Question: which of 13 crystals that contain zinc has a mean nearest-neighbour distance of 2.64 Å, within 0.02 Å? We calculate the mean nearest-neighbour distance with SevenNet-0 in SevenNet, one candidate at a time.

Known beforehand, the mean atomic mass of the candidates:

```json
[
  {"candidate": "Mg3ZnCdO5", "structure": "Cm", "mean atomic mass (u)": 33},
  {"candidate": "MgZnO2", "structure": "P-6m2", "mean atomic mass (u)": 30},
  {"candidate": "Zn2GeSnAs4", "structure": "Ama2", "mean atomic mass (u)": 78},
  {"candidate": "Mg2Zn3O5", "structure": "I-4m2", "mean atomic mass (u)": 32},
  {"candidate": "Zn3Cd3Se2S4", "structure": "P3m1", "mean atomic mass (u)": 68},
  {"candidate": "ScZn3", "structure": "P6_3/mmc", "mean atomic mass (u)": 60},
  {"candidate": "ZnS", "structure": "P3m1", "mean atomic mass (u)": 49},
  {"candidate": "ZnCd2TeSe2", "structure": "Imm2", "mean atomic mass (u)": 96},
  {"candidate": "ZnCo3F8", "structure": "P2/m", "mean atomic mass (u)": 33},
  {"candidate": "Ba2ZnS3", "structure": "P-6", "mean atomic mass (u)": 73},
  {"candidate": "Zn3BeTe4", "structure": "P3m1", "mean atomic mass (u)": 89},
  {"candidate": "ZnCd3TeSe3", "structure": "R3m", "mean atomic mass (u)": 96},
  {"candidate": "MgZn3Cd2O6", "structure": "C222", "mean atomic mass (u)": 45}
]
```

Earlier results on crystals that contain zinc link the two properties. Where the mean atomic mass is higher, the mean nearest-neighbour distance is mostly larger as well, and this guides which candidate to try.

1. The first run, for MgZn3Cd2O6, gives 2.04 Å.
2. The result is below the target, so we move to a higher mean atomic mass. ZnCd2TeSe2 has 96 u and gives 2.64 Å.

This is the crystal that was sought, with a value matching 2.64 Å.